We now use LAMMPS and rigid-ion Morse to find out at what share of Ge replaced by Ti the lattice parameter b of GeO2 (Pbcn) comes to 5.437 Å, allowing a tolerance of 0.009 Å. Each calculation has to use one of the settings listed here: 0, 25, 50, 75 and 100 %.

The first run, at 100 %, gives 5.525 Å. Our first run sat at one end of the range of settings, and the value it gave was too high. The only way forward is towards the other end, so we try 75 % next and obtain 5.479 Å. Fitting a straight line to the last two runs puts the target at about 52 %. Running at the nearest available setting, 50 %, we obtain 5.435 Å. That is close enough to the target of 5.437 Å, and we can stop.